Searching among films that contain iron for a target surface energy

We want a crystal with a surface energy of 2.873 J/m², within 0.090 J/m², from a list of 9 films that contain iron. Method: PBEsol, program: VASP, one candidate per run. For a start, here is the mean nearest-neighbour distance of each candidate from earlier calculations.

```
candidate        crystal structure   film  mean nearest-neighbour distance (Å)
FeNiPd(010)                   Imm2  8.8 Å                                 2.48
FeCo(001)                     Cmme  7.9 Å                                 2.37
Fe2CoPt(001)                  Cmcm  4.1 Å                                 2.40
AlFe2B2(100)                  Cmmm  8.7 Å                                 1.97
Fe4Ni(110)                    I4/m  8.9 Å                                 2.40
RbZrFeAs2(100)               I-4m2  4.2 Å                                 2.63
Mn3FeTe4(10-10)              P-3m1  3.5 Å                                 2.64
Fe2Co2NiPt(010)               Amm2  7.3 Å                                 2.45
FeCoNi(100)                   I4mm  6.1 Å                                 2.37
```

Earlier work on films that contain iron suggests a rule of thumb: where the mean nearest-neighbour distance is larger, the surface energy is mostly lower. We follow it here.

Run 1 is AlFe2B2(100), and the surface energy comes out as 3.276 J/m². The last result is above the target, so the search moves to a larger mean nearest-neighbour distance. FeCo(001), with 2.37 Å, gives 2.874 J/m². This is the crystal we were looking for, found after two runs.